This page tracks a search for the biaxial strain in the (0001) plane that brings the strain normal to the plane of BaCa2F6 (P-3m1) to -1.379 % within 0.100 %, with each run done in VASP 6.6.1 at the PBEsol level. Only the settings -1.6, -0.8, +0.8 and +1.6 % are available for runs, so the search is limited to these.

The first run, at -0.8 %, gives 0.733 %. Our current value is too high. Physics points the way here: a crystal that is stretched in a plane usually gets thinner across it. Following that, we moved to +1.6 % and obtained -1.412 %. This meets the tolerance, and the search is finished.